### Tuning the in-plane stress of AlGaInP3 (P3m1) by biaxial strain in the (0001) plane

The aim is to determine at which biaxial strain in the (0001) plane the in-plane stress of AlGaInP3 (P3m1) reaches 1.6 GPa, within 0.3 GPa. This is addressed with calculations at the PBEsol level in Quantum ESPRESSO 7.5. Calculations are available only at -2, -1, +1 and +2 %.

The first run, at -2 %, gives -3.5 GPa. The value obtained so far is too low. Since more stretching needs more tensile stress, the next setting is +1 %, which gives 1.6 GPa. The result meets the target of 1.6 GPa within the tolerance, so the search stops after two runs.